Candidates come from a set of 10 crystals with the rock-salt structure, and PET-OMAD-S calculations in UPET 0.3.1 give the transverse speed of sound of each in turn until one reaches 1.407 km/s, within 0.100 km/s. Earlier calculations provide the following values of the mean nearest-neighbour distance for the candidates.

```
candidate  mean nearest-neighbour distance (Å)
PbO                                     2.5918
LaN                                     2.6431
RbBr                                    3.4224
CsCl                                    3.4445
VC                                      2.0583
HfAs                                    2.6790
LiBr                                    2.7054
GaP                                     2.5444
InC                                     2.3872
AlP                                     2.5136
```

The search draws on earlier results for crystals with the rock-salt structure, which show that a larger mean nearest-neighbour distance mostly comes with a lower transverse speed of sound.

The search begins with LaN. Its transverse speed of sound comes out at 2.744 km/s.

Since the value is too high, the next choice is RbBr, with a larger mean nearest-neighbour distance of 3.4224 Å. The calculation returns 1.408 km/s.

This crystal is the one the search looks for, so the search ends here.